The task is to find the strain along [0001] under uniaxial stress at which YbMnReSb2 (P3m1) has a uniaxial stress of −0.565 GPa, to within 0.070 GPa. The calculations use PBE in VASP. Keep in mind that runs exist only for -1.5, -0.75, +0.75 and +1.5 %, so the answer must be one of these settings.

At +1.5 %, the starting point, the result is 0.806 GPa. Because more stretching needs more tensile stress, a result that is too high tells us which side to search on. The next run uses +0.75 % and gives 0.381 GPa. Drawing a straight line through the last two points gives about −0.92 % for the target. The nearest setting we can use is −0.75 %. It gives −0.309 GPa. The last two results, joined by a straight line, reach the target at about −1.31 %. Taking the nearest available setting, −1.5 %, gives −0.548 GPa. The value of −0.548 GPa at −1.5 % meets the target of −0.565 GPa, so the search is complete after four runs.